Using mBJ in VASP 6.6.1, we seek the share of Cl replaced by I for which the band gap of NaCl (rock salt) comes to 5.7 eV, allowing a tolerance of 0.1 eV. All structures had previously been relaxed with PBEsol, a different method from the one used for the properties. Only the settings 0, 25, 50, 75 and 100 % were available for the calculations, and any answer must be drawn from them.

The first run, at 75 %, gives 6.1 eV. This is too high, and a single run does not show which way to go, so a second run is made at 50 %. It gives 6.6 eV. From the last two runs, a linear estimate puts the target at roughly 95 %. At 100 %, the closest setting available, the result is 5.7 eV. This meets the target of 5.7 eV within the tolerance, and the search stops.